HfGeO4 (I4_1/a): biaxial strain in the (001) plane required for a given density

We look for the biaxial strain in the (001) plane at which HfGeO4 (I4_1/a) has a density of 8.23 g/cm³, within 0.02 g/cm³. The runs use PBEsol in the unnamed plane-wave code. The calculations are restricted to the settings -1.2, 0, +1.2 and +2.4 %.

The search begins at +1.2 %, where the value is 8.36 g/cm³. With the value too high, the next setting is chosen on the side indicated by physics: stretching a crystal usually lowers its density. This gives +2.4 %, with the result 8.24 g/cm³. The result lies within the tolerance, and the search stops here, after two runs.